This section describes a search for the share of Sn replaced by Ge at which the calculated mean nearest-neighbour distance of SnO2 (rutile) equals 2.070 Å within 0.009 Å. All runs used PBEsol as implemented in VASP. Runs are available at 0, 25, 50, 75 and 100 % and at no other settings.

A calculation at 50 % gives a value of 1.914 Å.

The value is too low. A further run at 0 % was needed to determine the direction of the trend, and gives 2.067 Å.

With the target of 2.070 Å now matched within the tolerance, the search ends after two runs.